Which of 11 crystals of space group I-4m2 has a maximum zone-centre phonon frequency without LO shift of 150.15 cm⁻¹, within 30.00 cm⁻¹? We calculate the maximum zone-centre phonon frequency without LO shift one candidate at a time with SevenNet-l3i5 in SevenNet. The table below lists the volume per atom for every candidate, taken from earlier calculations.

```
candidate  volume per atom (Å³)
Li2LuInO4                11.597
YTaSi2O8                 11.321
FeCoB2                    7.950
ScGeSbS4                 22.147
MgZn2O3                  12.336
BaReBi2                  31.552
NbAlO4                   11.912
TaVO4                    12.773
MgCd2Se2S                27.712
Hf2SiSnO8                12.192
Hg5Te4Se                 35.683
```

For crystals of space group I-4m2, earlier results suggest a simple guide: a larger volume per atom usually comes with a lower maximum zone-centre phonon frequency without LO shift.

1. We start with FeCoB2, whose maximum zone-centre phonon frequency without LO shift comes out as 638.94 cm⁻¹.
2. With the result above the target, the next choice is ScGeSbS4, which has a larger volume per atom of 22.147 Å³. Its result is 269.60 cm⁻¹.
3. The last two results, joined by a straight line, call for a volume per atom of about 26.739 Å³. We take MgCd2Se2S, the nearest remaining match at 27.712 Å³, and get 281.44 cm⁻¹.
4. This time the rule of thumb fails: MgCd2Se2S takes us further from the target, which shows that the volume per atom alone does not decide the outcome. We continue. We need to come down, so we try a larger volume per atom: BaReBi2 at 31.552 Å³, which gives 154.90 cm⁻¹.

This crystal is the one we were looking for, and the search stops here.